To settle which biaxial strain in the (0001) plane yields a volume per atom of 22.720 Å³ for GaAlAs2 (R3m), within 0.040 Å³, a series of MACE-MPA-0 calculations was run in MACE 0.3.16. Because runs can only be performed at -2.4, -1.6, -0.8 and 0 %, the question comes down to choosing among these settings.

The search begins at −1.6 %, where the result is 22.985 Å³. So far the result is too high. Physics offers a guide here: stretching a crystal usually gives it more volume. Following that hint, the next run uses −2.4 % and yields 22.733 Å³. That falls inside the tolerance, which brings the search to a close.